We sought the pressure at which the density of ZrCl4 (P2/c) reached 3.26 g/cm³ to within 0.03 g/cm³, using PBE+D3(BJ) calculations in GPAW. The search was limited to the settings for which runs were possible, namely 0, 1.5, 3 and 6 GPa.

We started at 0 GPa, which gave 2.84 g/cm³. 1.5 GPa came next and gave 3.10 g/cm³. It was chosen because the value had been too low and pressure raises the density.

A straight line through the last two runs reached the target at about 2.4 GPa. The nearest available setting was 3 GPa, which gave 3.27 g/cm³. The value was within the tolerance, which ended the search.